Here we search 10 crystals of space group C2/m that contain lead for one whose volume per atom comes to 27.39 Å³ within 0.70 Å³. Calculations with PBE in VASP 6.6.1 are run for one candidate at a time. To guide the search, we can use the mean atomic mass of each candidate, which is already known and given in the table.

```
candidate,mean atomic mass (u)
Si3PbC,60.69
PtMoPb2H12,44.85
GePbI4,131.24
Cd5PbTe6,127.90
Ba3Ge7Pb2,111.23
Sr2HfPbO6,65.69
Pb2BiAsS6,89.07
Ca2SnPbO6,50.21
Sr2SnPbO6,59.71
PtMoPb2Cl12,70.68
```

Our choice was guided by earlier results for crystals of space group C2/m that contain lead, which show that those with a higher mean atomic mass mostly also have a larger volume per atom. The calculation for GePbI4, the first candidate, gives 39.28 Å³. That is too high. The next candidate should have a lower mean atomic mass, so we choose Pb2BiAsS6, with 89.07 u, and obtain 25.11 Å³. This is too low, so we next take a crystal with a higher mean atomic mass: Ba3Ge7Pb2, whose mean atomic mass is 111.23 u. It gives 27.81 Å³. This is the crystal we were looking for, so the search ends here after three runs.